This section finds the biaxial strain in the (0001) plane at which HfTa2C3 (P-3m1) has a density of 14.123 g/cm³, within 0.030 g/cm³. The runs use SevenNet-0 in SevenNet. The calculations cover only the settings -3.6, -2.4, -1.2 and 0 %.

A first run is made at 0 %. The result is 13.702 g/cm³. The next run uses -1.2 % and gives 13.855 g/cm³. This choice follows from the last result, which was too low, and from the fact that stretching a crystal usually lowers its density. A straight line through the last two runs reaches the target at about -3.3 %. The nearest setting available is -3.6 %. It gives 14.191 g/cm³. The target lies between the results at -3.6 % and -1.2 %. So the next run is at -2.4 %, between the two. It gives 14.017 g/cm³. Neither -3.6 % nor -2.4 % reaches 14.123 g/cm³ within the tolerance, though the target lies between their results. These two settings are neighbours, so no setting fits. Of the two, -3.6 % is closer, with 14.191 g/cm³. A straight line through both results meets the target near -3.1 %.